Which of 12 crystals of space group Cmmm has a net spin moment per atom of 1.74 μB, within 0.08 μB? To answer this, the net spin moment per atom is calculated for one candidate at a time with r2SCAN in VASP. Before these calculations, all structures had been relaxed using PBE.

Known from earlier calculations, the density of states near the Fermi level of the candidates is as follows.

```
candidate,DOS within 0.2 eV of the Fermi level (states/eV per atom)
CdFe4PbB4,0.61
MnPtO4,0.20
FeCo2Ni,0.78
ZnFe2B2,0.56
TaRuO4,0.33
Fe4PdPt3,0.63
NbRuO4,0.36
GaFe2B2,0.20
Fe5Pt2Os,1.08
Fe7Pd,0.69
Fe4Co3Ni,0.76
CoAg,0.61
```

Earlier results for crystals of space group Cmmm show that those with a higher density of states near the Fermi level mostly have a larger net spin moment per atom, and this guides the choice.

First in line is GaFe2B2. Its calculated net spin moment per atom is 0.61 μB. This is too low, so a crystal with a higher density of states near the Fermi level comes next: ZnFe2B2, whose density of states near the Fermi level is 0.56 states/eV per atom. It gives 0.58 μB. The result for ZnFe2B2 moved away from the target, against the rule of thumb, so the density of states near the Fermi level is not all that determines the outcome. The search continues. Because the last result is too low, FeCo2Ni is chosen next for its higher density of states near the Fermi level, 0.78 states/eV per atom. It yields 1.78 μB. With this value inside the tolerance, the search is complete after three runs.